The question is at which biaxial strain in the (001) plane the maximum zone-centre phonon frequency without LO shift of InBP2 (P-4m2) reaches 626.3 cm⁻¹, within 1.0 cm⁻¹. I answered it with calculations using PBE+D4 in VASP. The available runs are at 0, +1, +2 and +3 %, and computing at any other setting was not possible.

I began at 0 % and got 643.2 cm⁻¹.

With the first run at the end of the range already too high, the search could only move one way. Running +2 % gave 626.7 cm⁻¹.

That matches 626.3 cm⁻¹ within tolerance, so the search is done.